## The volume per atom of Cd5Te4S (R3m) as a function of share of Te replaced by Se: locating a target value

We look for the share of Te replaced by Se that brings the volume per atom of Cd5Te4S (R3m) to 27.194 Å³, allowing a tolerance of 0.200 Å³. The calculations use Stillinger-Weber in LAMMPS. Calculations are available only at 0, 25, 62.5, 75 and 100 %, so the answer has to be one of these settings.

We begin at 25 % and obtain 30.714 Å³. The value is above the target. With only one point we cannot tell the direction, so we try 0 % as well, which gives 31.998 Å³. Fitting a straight line to the last two runs puts the target at about 94 %. We take 100 %, as close as we can get, and find 27.094 Å³. That is close enough to 27.194 Å³, and the search stops after three runs.